### The share of Ga replaced by Al at which GaBN2 (R3m) reaches a given volume per atom

We seek the share of Ga replaced by Al at which GaBN2 (R3m) has a volume per atom of 8.299 Å³, to within 0.020 Å³, and determine it with PBEsol calculations in VASP. Calculations are available only at the following settings: 0, 33.3, 66.7 and 100 %.

We begin at 100 % and obtain 8.196 Å³. Because the opening run used a setting at the end of the range and fell short, every remaining candidate lies on a single side of it. We take 33.3 % next and obtain 8.429 Å³.

Drawing a straight line through the last two results, we expect the target at about 71 %. The closest setting we can use is 66.7 %. It gives 8.309 Å³. This is close enough to the target, and no further run is needed.